### Searching crystals that contain selenium for a wanted minimum direct gap

The task is to find, among 10 crystals that contain selenium, a crystal whose minimum direct gap is 3.03 eV within 0.08 eV. The calculations use HSE06+D3(BJ) in VASP 6.6.1. They are done one candidate at a time. These calculations use structures that were relaxed with PBEsol.

Each candidate's mean atomic mass is known in advance, as follows:

```
candidate     structure  mean atomic mass (u)
Ge2Se3S              C2                    69
Cd3HgSe4             Pm                   107
Cd2SeS             P3m1                    84
Na3AsSe4          I-43m                    57
Zn2TeSe          Pmn2_1                    84
Cd2HgSeS2          P3m1                    95
MgSe        zinc blende                    52
Na3PSe4           I-43m                    52
MgZn3SeS3            Cm                    49
Na2Se      antifluorite                    42
```

Earlier results on crystals that contain selenium help here. Where the mean atomic mass is higher, the minimum direct gap is mostly smaller. The next candidate is chosen on this basis.

1. The search begins with Na3AsSe4, which gives 1.35 eV.
2. We are below the target. We pick a crystal with a lower mean atomic mass. That is Na2Se, with 42 u, and it gives 3.03 eV.

This is the crystal we were looking for. Its result matches the target, 3.03 eV.